The question addressed is at which pressure the density of Al (P6_3/mmc) comes to 2.79 g/cm³, within 0.01 g/cm³. It is answered with rSCAN calculations in GPAW 26.7.0. Runs are possible only at the following settings: 0, 1.5, 3 and 6 GPa.

The search is started at 6 GPa, where 2.96 g/cm³ is obtained. The value obtained so far is too high. Since pressure raises the density, 3 GPa was run next, and 2.88 g/cm³ was obtained. A linear estimate from the last two runs places the target at about −0.4 GPa. The run is made at 0 GPa, the nearest available setting, and gives 2.79 g/cm³. The target of 2.79 g/cm³ is thereby met within the tolerance. No further runs are needed.